This search looked for a crystal among 8 crystals that contain selenium whose effective hole mass came to 2.79 mₑ within 0.10 mₑ, calculating each candidate in turn with GLLB-SC in GPAW 26.7.0. Before these calculations, all structures had been relaxed using HSE06+D3. The band gap of each candidate was known from earlier calculations and is listed in the table below.

```
candidate,structure,band gap (eV)
PH2SeC8F3,P-1,2.27
GaSe,P-6m2,1.84
Bi4Sb2Se3,P-3m1,0.94
SeCO,R3m,6.38
SnSe2,P6_3mc,1.29
HfSe2,CdI2 type,1.18
Bi4P2Se3,P-3m1,0.79
H3SeC4,P2_1/c,3.67
```

For crystals that contain selenium, earlier results showed that the effective hole mass was mostly larger where the band gap was larger. The search made use of this. The search started with Bi4Sb2Se3, for which the result was 0.19 mₑ. The value lay below the target. H3SeC4, with a larger band gap of 3.67 eV, was calculated next and gave 3.75 mₑ. Following a straight line through the two latest results, the target lay at a band gap of about 2.93 eV. PH2SeC8F3, at 2.27 eV, was the nearest of those left and gave 2.77 mₑ. The result matched the target of 2.79 mₑ within the tolerance, so this crystal was the one sought.